Using PBEsol in Quantum ESPRESSO, we search for the pressure that brings the volume per atom of Si2N2O (Cmc2_1) to 11.17 Å³, accepting any result within 0.09 Å³. The available settings are 0, 4, 8 and 16 GPa, and any answer must come from this list.

The first run, at 0 GPa, gives 11.99 Å³.

Our current value was too high. Physics helps here: pressure lowers the volume per atom. That fixes the side of the next setting, 8 GPa, and the run there gave 11.12 Å³. The value is within the tolerance, and we stopped the search at this point, after two runs in total.